Finding the share of Br replaced by I that gives CsTlBr3 (cubic perovskite) a target volume per atom

At which share of Br replaced by I does the volume per atom of CsTlBr3 (cubic perovskite) come to 40.08 Å³, within 0.50 Å³? Calculations with PBE in GPAW answer the question. The data set contains runs at 0, 33.3, 66.7 and 100 % only.

The first run, at 33.3 %, gives 43.39 Å³. Since the value is too high and one run gives no direction, the next run goes to 66.7 %. It returns 46.45 Å³. The direction is wrong. A run on the opposite side, at 0 %, gives 40.39 Å³. That matches the target of 40.08 Å³ within the tolerance, and the search ends after three runs.